Determination of the share of Pt replaced by Pd that yields a target volume per atom in TiPt3Si3Ge (Pm)

This section determines the share of Pt replaced by Pd at which the volume per atom of TiPt3Si3Ge (Pm) equals 15.38 Å³ to within 0.01 Å³, using PBEsol calculations in VASP. The set of settings at which runs are possible is limited to 0, 33.3, 66.7 and 100 %.

A first calculation at 100 % gives 14.86 Å³.

The search began at an extreme of the available settings. The value obtained there was too low, which leaves only settings on one side. Of these, 33.3 % is taken next and gives 15.35 Å³.

The change was in the right direction but insufficient, so the next run is made further on, at 0 %. It yields 15.38 Å³.

Since this is within the tolerance, the search terminates here, having required three runs.